Using MACE-MPA-0 in MACE 0.3.16, we calculate the maximum zone-centre phonon frequency without LO shift of 12 crystals of space group P3m1 one at a time until we find one at 345.3 cm⁻¹, within 30.0 cm⁻¹.

Below is the mean atomic mass of each candidate, which is available before any of the new calculations.

| candidate | mean atomic mass (u) |
|---|---|
| In3AsPN | 77 |
| HgSiSbN | 91 |
| Si3PbC4 | 42 |
| Sc2BN3 | 24 |
| ZnSn2S3 | 66 |
| SnPb2SeS2 | 113 |
| In3BN4 | 51 |
| ZrHfCrN3 | 61 |
| CrCoTeSe | 79 |
| AlIn2Sb2N | 86 |
| ZrHfNbPb3O9 | 75 |
| AlNiRu | 62 |

A useful guide comes from earlier results for crystals of space group P3m1: where the mean atomic mass is higher, the maximum zone-centre phonon frequency without LO shift is mostly lower.

Our first calculation was for CrCoTeSe. Its maximum zone-centre phonon frequency without LO shift is 178.4 cm⁻¹. Too low. We therefore moved to a lower mean atomic mass and took ZnSn2S3, with 66 u. It yields 296.0 cm⁻¹. The last two results define a straight line that reaches the target at a mean atomic mass of about 61 u. Among those left, ZrHfCrN3 is closest (61 u), and its result is 472.6 cm⁻¹. The target lies lower, so we went to a crystal with a higher mean atomic mass: AlNiRu, at 62 u, which gives 335.5 cm⁻¹. With this value inside the tolerance, the search is complete and this crystal is the answer.